Target: a volume per atom of 28.689 Å³ for Ga2In2Sb3As (Pm), with a tolerance of 0.060 Å³. We vary the biaxial strain in the (100) plane and calculate each case with PBEsol in Quantum ESPRESSO 7.5. Only -3, -2, -1 and 0 % are possible settings for a run here.

The first run, at -1 %, gives 29.480 Å³. We are too high at the moment. We know that stretching a crystal usually gives it more volume. That points to -2 %, which gives 29.058 Å³.

A linear estimate through the last two runs points to about -2.9 %. We run the nearest setting, -3 %, and obtain 28.656 Å³. That is inside the tolerance. No further runs are needed.